# Screening crystals that contain silver for a target formation energy

The question is which of 11 crystals that contain silver reaches a formation energy of -0.2050 eV/atom within 0.0300 eV/atom. Calculations with r2SCAN in VASP 6.6.1 address one candidate at a time.

The table lists the mean atomic mass of each candidate, known beforehand.

| candidate | structure | mean atomic mass (u) |
|---|---|---|
| Cu2AgPt | Pmm2 | 107.5 |
| K2TiAg2Te4 | P4_2/mcm | 94.7 |
| TlAgS2 | I-42d | 94.1 |
| Ni3Ag3Sn2 | P-6m2 | 92.1 |
| Ag2PdO2 | Immm | 70.8 |
| AgHgPS3 | Cc | 72.6 |
| CdAg | CsCl type | 110.1 |
| K3NaAg8S6 | Cm | 66.4 |
| NaAgCl2 | P4/nmm | 50.4 |
| Cs3AgS | P6_3/mmc | 107.7 |
| InAg | C2/m | 111.3 |

Earlier results for crystals that contain silver show that those with a higher mean atomic mass mostly have a higher formation energy. This guides the choice of candidates.

Ni3Ag3Sn2 is calculated first: 0.1227 eV/atom.

Above target. AgHgPS3, whose mean atomic mass is lower at 72.6 u, gives -0.2067 eV/atom.

With a target of -0.2050 eV/atom, this crystal meets the criterion, and no further crystals are needed.